On the biaxial strain in the (001) plane required for a given band gap of Si7Ge (P-4m2)

I searched for the biaxial strain in the (001) plane that gives Si7Ge (P-4m2) a band gap of 0.79 eV, accepting a deviation of 0.02 eV. All runs used G0W0@PBE with VASP. The geometries used here come from an earlier relaxation with PBE. The available settings are limited to -3, -2, -1 and 0 %, so the answer has to be taken from among these.

At 0 %, the calculation gives 1.00 eV. An extreme setting was used first, and the value it produced is too high. The remaining options are all on one side, so the next run is at -1 %, with the result 0.91 eV. Linearly, the target would be reached at about -2.3 %. The nearest setting available is -2 %, and it yields 0.80 eV. This agrees with 0.79 eV within the tolerance, so no further runs are needed.